Target: minimum direct gap of 3.210 eV (tolerance 0.100 eV). Candidates: 10 crystals that contain tin. Method: r2SCAN, the unnamed code, one candidate per run. Earlier calculations give the following formation energy for each candidate.

\begin{tabular}{lrr}
\hline
candidate & structure & formation energy (eV/atom) \\
\hline
HfTiSiSnO8 & I-4m2 & -2.791 \\
Mg2SiSnO6 & R3 & -2.598 \\
ZnCdSnO4 & Pmma & -1.615 \\
CaSnF6 & Fm-3m & -3.319 \\
SiGe2SnO8 & Immm & -2.019 \\
SnC & R3m & 0.695 \\
Si3SnC4 & P-43m & 0.009 \\
Li2WSnO6 & P4/m & -2.077 \\
Cu2ZnSnS4 & I-42m & -0.591 \\
Ge3Sn3N8 & P-6 & 0.071 \\
\hline
\end{tabular}

In earlier results for crystals that contain tin, formation energy and minimum direct gap mostly move in opposite directions: a higher formation energy means a smaller minimum direct gap. This informs which candidate is tried. Mg2SiSnO6 is calculated first. Result: 4.486 eV. The result exceeds the target. The next choice, SiGe2SnO8, has a higher formation energy of -2.019 eV/atom and gives 2.883 eV. A straight line through the last two results puts the target at a formation energy of about -2.137 eV/atom. Of the candidates left, Li2WSnO6 comes nearest, at -2.077 eV/atom, and it gives 3.155 eV. This is the crystal being searched for, and the search ends.